## Setting pressure so that Sc2Al3B3N8 (Pm) has the wanted lattice parameter a

Search over pressure for Sc2Al3B3N8 (Pm): the lattice parameter a should come to 5.404 Å within 0.002 Å. Calculations: MACE-MPA-0, MACE 0.3.16. The available settings are 0, 2, 4 and 8 GPa, and no runs can be made at other values.

Starting at 0 GPa, the result is 5.451 Å.

So far the result is too high. Because pressure usually shortens the lattice parameters, the search moves to 4 GPa. The result there is 5.425 Å.

The last two points put the target near 7.2 GPa on a straight line. Run at 8 GPa, the nearest available, gives 5.403 Å.

That lies close enough to the target of 5.404 Å, and the search stops here after three runs.